Biaxial strain in its plane as a control parameter for the electron affinity of SnSe2 (single layer)

Calculations at the revPBE level with GPAW were used to find the biaxial strain in its plane for which the electron affinity of SnSe2 (single layer) equals 5.215 eV to within 0.009 eV. Runs can be performed only at the settings -1.2, 0, +1.2 and +2.4 %, and no intermediate values are accessible.

At 0 %, a value of 5.162 eV was obtained.

A second run at −1.2 % was made to determine the direction, since the first value was too low. It yielded 5.100 eV.

A straight line through the last two runs reaches the target at about +1.0 %. The nearest available setting, +1.2 %, gave 5.220 eV.

This is within the tolerance, and the search was therefore ended.